Looking for the share of Ge replaced by C that gives Ge5Sn3 (P-43m) a mean nearest-neighbour distance of 2.1816 Å (within 0.0300 Å). Using r2SCAN in VASP 6.6.1. We can compute at 0, 20, 60, 80 and 100 % and at no other settings.

Started at 100 %. Result: 1.8622 Å.

The first run used the setting at one end of the range. Its value was too low. Only settings on one side are left, so 80 % is next. It gives 2.0807 Å.

Good direction. Not enough. Tried 20 %: 2.3258 Å.

By a straight line through the last two points, the target lies at about 55 %. The run at 60 %, the closest setting available, gives 2.1651 Å.

That is within the tolerance. We stop here.

All runs so far, in the order they were made:

| share replaced (%) | mean nearest-neighbour distance (Å) |
|---|---|
| 100 | 1.8622 |
| 80 | 2.0807 |
| 20 | 2.3258 |
| 60 | 2.1651 |